### The band gap of SiGeN2O (P2_1) as a function of biaxial strain in the (001) plane

The question taken up next concerns SiGeN2O (P2_1): which biaxial strain in the (001) plane gives it a band gap of 5.002 eV, to within 0.030 eV? It is settled by calculations with HSE06@PBE in GPAW. For the structures themselves, a prior relaxation with PBEsol was used. Calculations are available at -2.4, -1.2, 0, +1.2 and +2.4 % and at no other settings.

We begin at 0 %, where the calculation yields 5.356 eV. The value exceeds the target, but one run alone does not reveal which way the setting should change. A second run at -2.4 % gives 5.533 eV. Because that step led away from the target, the next run goes to the other side, at +2.4 %. It gives 5.015 eV. The target of 5.002 eV is thereby met within the tolerance, after three runs in all.